The task here is to find the isotropic strain at which ZnS (zinc blende) has a band gap of 1.70 eV, allowing 0.01 eV either way. The calculations use PBE in the unnamed plane-wave code. I can only run the calculation at the following settings: 0, +0.73, +1.88 and +2.41 %.

I begin at 0 %, which gives 2.01 eV. At the extreme setting I started from, the result was too high. With just one direction left open, +0.73 % is next, and it gives 1.92 eV. If I draw a straight line through the last two results, it meets the target near +2.51 %. I run the closest available setting, +2.41 %, and obtain 1.71 eV. That is close enough to the target of 1.70 eV, and I stop after three runs.